The share of Zr replaced by Ti is sought at which Zr4HfN5 (Immm) has a density of 8.404 g/cm³ (tolerance 0.060 g/cm³). Runs are done with PET-MAD-S 1.6 in UPET 0.3.1. Calculations are restricted to the settings 0, 25, 50, 75 and 100 %.

The initial calculation is made at 25 % and returns 8.174 g/cm³. The value falls short of the target. To establish which way to go, a run at 50 % follows. It gives 7.881 g/cm³. The last two runs, joined by a straight line, point to roughly 5 %. Run at 0 %: 8.444 g/cm³. The search ends here, since the result is close enough to the target. Total: three runs.

The runs described above are listed below in the order in which they were carried out.

| share replaced (%) | density (g/cm³) |
|---|---|
| 25 | 8.174 |
| 50 | 7.881 |
| 0 | 8.444 |